The aim is to find the biaxial strain in the (0001) plane that gives AuPt (WC type) a mean nearest-neighbour distance of 2.82 Å, to within 0.01 Å. We run calculations with PBEsol in VASP to find it. The runs are limited to 0, +0.75, +1.5 and +2.25 %.

The first result, at 0 %, is 2.78 Å. The value so far is too low. We know that stretching a crystal usually moves its atoms apart. So the next run used +0.75 %. It gave 2.80 Å. From the last two runs, a straight line puts the target near +1.50 %. We use +1.5 %, which is nearest. This gives 2.82 Å. This result is within the tolerance. The search took three runs in total.